Using MACE-MPA-0 in MACE, we vary the biaxial strain in the (0001) plane for HfNb3WC5 (R3m) until its mean nearest-neighbour distance comes to 2.2471 Å, within 0.0009 Å. Keep in mind that runs can be done only at -1, -0.5, 0, +0.5 and +1 %.

The first run, at 0 %, gives 2.2376 Å. So far the result is too low, and stretching a crystal usually moves its atoms apart. That points to +1 % as the next setting. It gives 2.2472 Å. The result lies within the tolerance, and the search is done after two runs.